**Screening sheets that contain selenium for a prescribed band gap**

This search goes through 12 sheets that contain selenium to find a band gap of 0.58 eV within 0.05 eV. The calculations use PBE+D3 in VASP 6.6.1, one candidate at a time. The mean nearest-neighbour distance of each candidate is known from earlier calculations. The values are listed below.

| candidate | form | mean nearest-neighbour distance (Å) |
|---|---|---|
| Bi2Te2Se | 3 layers | 3.068 |
| Bi2Se3 | turned 180°, Se over Bi | 2.911 |
| Ga6Te3Se2S | single layer | 2.501 |
| SnSeS | single layer | 2.649 |
| Al5GaSe3S3 | single layer | 2.359 |
| Ga2TeSe | single layer | 2.519 |
| As2Se3 | 2 layers | 2.669 |
| In2SeS | single layer | 2.605 |
| AlGa5Se3S3 | single layer | 2.379 |
| GaInSe2 | parallel, Se over Se | 2.576 |
| AlGaSeS | single layer | 2.387 |
| Sb2Se3 | 2 layers | 2.675 |

Among sheets that contain selenium, a larger mean nearest-neighbour distance mostly goes with a smaller band gap. This is known from earlier results. We use it to choose the next candidate. Candidate 1 is Ga6Te3Se2S. Its band gap is 1.14 eV. This result is too high, so the next candidate should have a larger mean nearest-neighbour distance. It is Sb2Se3, with a mean nearest-neighbour distance of 2.675 Å, and gives 0.75 eV. Since the value is too high, Bi2Se3 is taken next for its larger mean nearest-neighbour distance of 2.911 Å. The result is 0.57 eV. The result agrees with the target of 0.58 eV within the tolerance. This crystal is the one looked for.